The strain along [1-100] under uniaxial stress required for the mean nearest-neighbour distance of Ga3InSe2S2 (P3m1) to reach 2.4368 Å, within a tolerance of 0.0009 Å, is located by a series of LDA runs in SIESTA. The accessible settings were limited to -3, -1.5, 0, +1.5 and +3 %, and no intermediate values were considered.

An initial run at -3 % yields 2.4184 Å. The value obtained so far was too low. Since stretching a crystal usually moves its atoms apart, the search was moved to -1.5 %, where 2.4271 Å was obtained. The target is estimated at roughly +0.2 % by a straight line through the last two points. The calculation is performed at the nearest available setting, 0 %, giving 2.4367 Å. This result is within the tolerance, so the search was concluded.